Which of 8 crystals of space group I-4 has a density of 5.3 g/cm³, within 0.1 g/cm³? Density is calculated one candidate at a time with PBEsol in VASP.

Candidates and their known mean atomic mass:

```
candidate   mean atomic mass (u)
BPO4                       17.63
Li2ZnSiSe4                 52.90
Cu2ZnSnS4                  54.93
Cu2ZnSnSe4                 78.38
ZnAg2SnS4                  66.01
Na2ZnF4                    26.76
BeTeSe4                    75.42
YCuCl4                     49.04
```

In earlier results for crystals of space group I-4, the density is mostly higher when the mean atomic mass is higher. This is used to pick candidates.

First candidate: BPO4, density 2.8 g/cm³. The result is too low, so ZnAg2SnS4 follows, its mean atomic mass higher at 66.01 u. Result 4.9 g/cm³. Linear estimate from the last two results: mean atomic mass about 75.23 u. Closest remaining is BeTeSe4, at 75.42 u, giving 5.3 g/cm³. This crystal meets the target of 5.3 g/cm³ within tolerance. Search ends.